We calculate the elastic constant C33 of 11 crystals that contain lead one after another, with PET-OMAD-S in UPET, until one lands within 7.0 GPa of 70.7 GPa.

Earlier calculations supply the volumes per atom listed here for all candidates.

```
candidate          volume per atom (Å³)
Sc2Pb2P2C (P-6m2)                21.621
AuRhPb4 (I422)                   23.377
SnPb6S7 (R-3)                    25.418
Cs2PbI5Br (I4mm)                 42.444
CdPb2Te2S (P-3m1)                28.542
Zn4PbSe2S3 (I4mm)                20.055
Si3Pb2C5 (R3m)                   13.230
Si5Ge3PbC3 (P3m1)                16.602
GePb2C2 (R3m)                    18.361
CdPbS2 (R-3m)                    22.541
BaWMoPbO8 (I-4)                  15.634
```

The choice follows a trend seen in earlier results for crystals that contain lead. Those with a larger volume per atom mostly have a lower elastic constant C33. The search begins with BaWMoPbO8, whose elastic constant C33 is 83.7 GPa. That is too high, so the next candidate has a larger volume per atom: Si5Ge3PbC3, at 16.602 Å³. It gives 231.1 GPa. Against the rule of thumb, Si5Ge3PbC3 lands further from the target. The volume per atom is clearly not the only factor. Since the value is too high, we choose CdPb2Te2S, whose volume per atom is larger at 28.542 Å³. Its result is 64.0 GPa. The value falls within the tolerance, which makes this the crystal the search looks for.